Which of 8 crystals of space group Pm that contain nitrogen reaches an effective electron mass of 0.25 mₑ, within 0.01 mₑ, is settled by calculation. With PBEsol in VASP, the candidates are treated one at a time. The geometry of each crystal comes from an earlier relaxation with PBE, which is a different method from the one used here.

We begin from the band gap of the candidates, available from earlier calculations and listed below.

\begin{tabular}{lr}
\hline
candidate & band gap (eV) \\
\hline
HfSi4GeN8 & 2.7 \\
YAl2InN4 & 1.0 \\
HfGe5N8 & 1.5 \\
Al2InBN4 & 2.0 \\
Al2GaInN4 & 1.5 \\
Ge3Sn3N8 & 0.5 \\
ScAl2InN4 & 2.1 \\
Ge5SnN8 & 1.3 \\
\hline
\end{tabular}

Among crystals of space group Pm that contain nitrogen, a larger band gap has mostly gone together with a larger effective electron mass in earlier results, and the search makes use of this.

First we calculate YAl2InN4, which gives 0.20 mₑ. The value falls short, so we pick Ge5SnN8, whose band gap is larger at 1.3 eV. It yields 0.20 mₑ. Too low. Following the rule of thumb, we choose HfGe5N8, whose band gap of 1.5 eV is larger, and find 0.25 mₑ. The result meets the target of 0.25 mₑ within the tolerance, and this crystal is the one sought.